We want the share of Hf replaced by Zr at which HfS (WC type) has a density of 7.23 g/cm³, within 0.20 g/cm³. To find it, runs are made with MACE-MPA-0 in MACE. Calculations can be run only at the following settings: 0, 33.3, 66.7 and 100 %.

The first run, at 0 %, gives 10.19 g/cm³. With the first setting already at the limit of the range and its result too high, every remaining candidate lies on one side. Next in line is 33.3 %, with a result of 8.70 g/cm³. From the last two runs, a linear estimate places the target near 66 %. The run at 66.7 %, the nearest available, yields 7.23 g/cm³. That is close enough to the target to count, and the search ends here.